This search sought the biaxial strain in the (0001) plane giving MgCd2S3 (P3m1) a band gap of 1.297 eV, within 0.010 eV. All runs used PBEsol with VASP 6.6.1. Runs were possible only at 0, +1.2, +2.4 and +3.6 %.

A first calculation at +2.4 % returned 1.412 eV. One run above the target left the direction open, so the next was made at +3.6 %. It gave 1.299 eV. The result fell inside the tolerance, so no further runs were made. The search took two runs.